Calculations with SevenNet-l3i5 in SevenNet show at which biaxial strain in the (0001) plane the volume per atom of ZrCo6Si3Ge3 (P-6m2) comes to 12.47 Å³, within 0.03 Å³. We can compute results at -1, 0, +1 and +2 %, and at no other setting.

A first run at 0 % gives 12.65 Å³. The current result is too high. Because stretching a crystal usually gives it more volume, the search turned to -1 %, which gave 12.46 Å³. This meets the target of 12.47 Å³ within the tolerance. The search ends after two runs. The runs suggest, by interpolation, that 12.47 Å³ is reached exactly at about -0.95 %.